**NbWSi3Ge (Cm): setting the mean nearest-neighbour distance by adjusting the pressure**

The question was at which pressure the mean nearest-neighbour distance of NbWSi3Ge (Cm) reaches 2.631 Å, to within 0.002 Å. I've tried to answer it with r2SCAN calculations in VASP. The calculations can only be run at 0, 2, 4 and 8 GPa.

Starting at 0 GPa, I obtained 2.640 Å.
So far the value had come out too high. As pressure usually brings the atoms closer together, the sensible next step was 2 GPa, and that run gave 2.632 Å.
That falls within the tolerance, so no further runs were needed.